The question addressed here is the biaxial strain in the (001) plane needed for the band gap of TiO2 (C2/m) to reach 2.87 eV within 0.01 eV. It is answered by PBEsol calculations run in VASP. Calculations are available only at -3, -2, -1 and 0 %.

At -1 %, the starting point, the value is 2.82 eV. The result lies below the target. To find out which way to move, a second run is made at 0 %, giving 2.77 eV. A linear estimate from the last two runs places the target near -2.0 %. The closest setting that can be used is -2 %, and it yields 2.87 eV. With this result inside the tolerance, the search is complete.